Finding the biaxial strain in the (001) plane that gives ZrVW (Imma) a chosen density

Using PBE in VASP 6.6.1, we look for the biaxial strain in the (001) plane that brings the density of ZrVW (Imma) to 10.311 g/cm³, within 0.006 g/cm³. Calculations are available at -1.5, -1, -0.5 and 0 % and at no other settings.

The first run, at 0 %, gives 10.239 g/cm³. At this point the value is too low. It is known that stretching a crystal usually lowers its density, so the search moves to -1 %. The result there is 10.314 g/cm³. This meets the tolerance, and the search finishes. An interpolation between the runs places the exact value of 10.311 g/cm³ near -0.960 %.